## Finding the right density among crystals with the rutile structure

The aim here is to find, among 13 crystals with the rutile structure, one with a density of 5.6 g/cm³ to within 0.3 g/cm³. Each candidate is calculated in turn using SevenNet-l3i5 in SevenNet 0.13.0. Below we list the mean atomic mass, which is already available for all candidates.

| candidate | mean atomic mass (u) |
|---|---|
| MoO2 | 43 |
| TiO2 | 27 |
| MgH2 | 9 |
| ZrO2 | 41 |
| CaF2 | 26 |
| Zr2N | 65 |
| TaO2 | 71 |
| SnO2 | 50 |
| HfO2 | 70 |
| IrO2 | 75 |
| NiF2 | 32 |
| PbO2 | 80 |
| CaCl2 | 37 |

Earlier results for crystals with the rutile structure show that those with a higher mean atomic mass mostly have a higher density, which helps guide the choice here.

Starting with SnO2, the calculation gives 6.6 g/cm³. The last result is too high, which points to a crystal with a lower mean atomic mass. For MoO2, with 43 u, we get 5.8 g/cm³. This crystal fits the target of 5.6 g/cm³, which ends the search.